## Tuning the minimum direct gap of Ga4SeS3 (P3m1) by biaxial strain in the (0001) plane

At which biaxial strain in the (0001) plane does the minimum direct gap of Ga4SeS3 (P3m1) reach 0.986 eV, within 0.040 eV? Calculations with PBE+D3(BJ) in GPAW 26.7.0 answer this. Calculations can be done at -1.6, -0.8, 0, +0.8 and +1.6 % and at no other setting.

The first value, obtained at 0 %, is 1.337 eV. This is too high, and one run does not show which way to go, so a second run is made at +1.6 %. It gives 0.972 eV. This is within the tolerance, and the search ends.